Selecting a crystal from crystals of space group P-4m2 by its Young's modulus

The target is a Young's modulus of 43.48 GPa, within 3.00 GPa, and the candidates are 12 crystals of space group P-4m2. Calculations with r2SCAN+D3(BJ) in VASP 6.6.1 are run for one candidate after another.

Previous calculations have determined the volume per atom of each candidate. These values are collected in the table below.

```
candidate   volume per atom (Å³)
Al3GaSb2P2                 24.17
Al2SbAs                    25.72
In2SbAs                    31.34
Cd2TeS                     29.63
Ga2SbAs                    25.37
In2AsP                     26.69
B2SbAs                     15.67
HgCdTe2                    34.80
Mg2SeS                     23.94
CdHgS2                     25.43
Cd2SeS                     26.72
HgCdSe2                    28.84
```

For crystals of space group P-4m2, earlier results indicate that the Young's modulus is mostly lower where the volume per atom is larger. The search uses this to decide which candidate to try. Starting with Mg2SeS, the calculated Young's modulus is 52.03 GPa. Since the value is too high, a candidate with a larger volume per atom is chosen next. This is Al3GaSb2P2, whose volume per atom is 24.17 Å³, and its result is 103.24 GPa. The value for Al3GaSb2P2 went in the wrong direction, despite what the volume per atom suggested. The volume per atom alone does not fix the result, so the search carries on. To bring the value down, the next candidate should have a larger volume per atom. The choice is HgCdSe2, at 28.84 Å³, which gives 38.60 GPa. The last result falls short of the target, so Cd2SeS is calculated next, with a smaller volume per atom of 26.72 Å³. It gives 43.03 GPa. The search is complete after four runs, because this crystal matches the target within the tolerance.